Thickness of a film with (0001) faces as a route to a target mean nearest-neighbour distance in In2O3 (R-3c)

This search looks for the thickness of a film with (0001) faces at which the mean nearest-neighbour distance of In2O3 (R-3c) equals 2.0925 Å, to within 0.0030 Å. All runs are done with MACE-MPA-0 in MACE 0.3.16. The search is limited to the settings 4.9, 7.4, 9.8 and 12.3 Å, since runs are possible there and nowhere else.

The first setting is 4.9 Å, and it gives 2.0550 Å. The first result, from a setting at the edge of the range, falls short of the target. What is left lies on one side of that setting. The run with 7.4 Å follows, and its result is 2.0917 Å. This result is close enough to the target, so no further run is needed.